**Tuning the volume per atom of LaCuNCl (R3m) by pressure**

This section determines the pressure at which the volume per atom of LaCuNCl (R3m) reaches 21.63 Å³, within 0.09 Å³, using PBE calculations in GPAW 26.7.0. Runs can be carried out at 0, 1.5, 3 and 6 GPa, and at no other setting.

The search begins at 0 GPa, where the result is 23.54 Å³. Physical reasoning fixes the next step. The present value is too high, and pressure lowers the volume per atom, so the search continues with 1.5 GPa, giving 22.99 Å³. By a linear estimate through the last two points, the target lies at about 5.2 GPa. The next run therefore uses 6 GPa and gives 21.66 Å³. The target of 21.63 Å³ is thereby met within the tolerance, and the search ends after three runs.